The task was to find the biaxial strain in the (001) plane that brought the density of TiPdSi2 (P4/mmm) to 6.37 g/cm³, within 0.01 g/cm³. Calculations were done with PBEsol in Quantum ESPRESSO 7.5. Only the settings -1, 0, +1 and +2 % were accessible to the calculations.

A first run at 0 % gave 6.32 g/cm³. The value was too low. Since stretching a crystal usually lowers its density, the next run used -1 %, which gave 6.37 g/cm³. The value was within the tolerance, which ended the search.